This search determines which of 14 crystals that contain magnesium reaches a minimum direct gap of 3.873 eV within 0.200 eV. The minimum direct gap is obtained with r2SCAN in the unnamed code, for one candidate per run. The geometries are those obtained from an earlier relaxation with PBEsol. For guidance, the previously known mean atomic mass of each candidate is listed.

<table>
<tr><th>candidate</th><th>mean atomic mass (u)</th></tr>
<tr><td>MgZnO2 (R-3m)</td><td>30.4</td></tr>
<tr><td>Mg3ZrHf2O9 (P4/mmm)</td><td>44.3</td></tr>
<tr><td>Mg5Zn3S8 (R3m)</td><td>35.9</td></tr>
<tr><td>MgTaNbO6 (P-42_1m)</td><td>43.8</td></tr>
<tr><td>MgSeO4 (Cmcm)</td><td>27.9</td></tr>
<tr><td>MgCdGeSnO6 (R3)</td><td>42.4</td></tr>
<tr><td>MgCu2SnSe4 (I-42m)</td><td>73.2</td></tr>
<tr><td>MgSiN2 (R-3m)</td><td>20.1</td></tr>
<tr><td>Mg3ZnO4 (P4/mmm)</td><td>25.3</td></tr>
<tr><td>MgCdSeS (P3m1)</td><td>61.9</td></tr>
<tr><td>MgIn2SnO6 (P-6m2)</td><td>46.9</td></tr>
<tr><td>MgZnO2 (P-4m2)</td><td>30.4</td></tr>
<tr><td>MgZnTe2 (P-4m2)</td><td>86.2</td></tr>
<tr><td>Mg2Zn3O5 (R3m)</td><td>32.5</td></tr>
</table>

In earlier results for crystals that contain magnesium, crystals with a higher mean atomic mass mostly had a smaller minimum direct gap, and this is used to direct the search. Starting with MgZnO2 (P-4m2), the calculation yields a minimum direct gap of 2.509 eV. To raise the result, MgSiN2 is chosen, whose mean atomic mass is lower (20.1 u). Its value is 5.967 eV. The two most recent results, on a straight line, reach the target at a mean atomic mass of approximately 26.3 u. Calculated next: Mg3ZnO4 (25.3 u), with 4.362 eV. A straight line through the last two results puts the target at a mean atomic mass of about 26.9 u. Of the remaining candidates, MgSeO4 (27.9 u) comes nearest. It gives 3.990 eV. This is the crystal that was looked for. No further candidates are examined.